Screening crystals that contain phosphorus by shear modulus

Goal: among 9 crystals that contain phosphorus, one with a shear modulus of 46 GPa, within 1 GPa. Candidates run one by one with PBE+D3(BJ) in SIESTA 5.4.2.

From earlier calculations, the candidates have the following formation energies.

| candidate | structure | formation energy (eV/atom) |
|---|---|---|
| KPb2PCl2 | P-6m2 | -1.077 |
| Mg2PCl | R3m | -0.871 |
| InBAsP | R3m | 0.125 |
| K4AgAuP2 | C2/m | -0.449 |
| Al2AsP | R3m | -0.503 |
| LuTlPI | R3m | -1.079 |
| InBSbP | R3m | 0.118 |
| BaLiP | P-62m | -0.989 |
| Ga4SbAsP2 | P-42m | -0.260 |

For crystals that contain phosphorus, earlier results link a higher formation energy mostly to a higher shear modulus, which guides the next choice. K4AgAuP2 first: 15 GPa. The result is too low, so InBAsP follows, its formation energy higher at 0.125 eV/atom. Result 46 GPa. This crystal meets the target of 46 GPa within tolerance. Search ends.